This entry searches for the biaxial strain in the (0001) plane at which the density of states near the Fermi level of TaMoTe2Se2 (P-6m2) is 0.691 states/eV per atom, allowing 0.009 states/eV per atom. vdW-DF-cx calculations in SIESTA 5.4.2 supply the values. The structures used here come from earlier relaxations with rev-vdW-DF2. Runs are possible only at the following settings: 0, +1.2, +2.4 and +3.6 %.

I start at 0 %, which gives 0.773 states/eV per atom.

The value from the first run, taken at an end of the range, was too high. The settings left to try all lie on the same side of it. Of these, +1.2 % is next, with a result of 0.690 states/eV per atom.

This meets the target of 0.691 states/eV per atom within the tolerance, which ends the search.

To reach exactly 0.691 states/eV per atom, the interpolation between runs suggests about +1.19 %.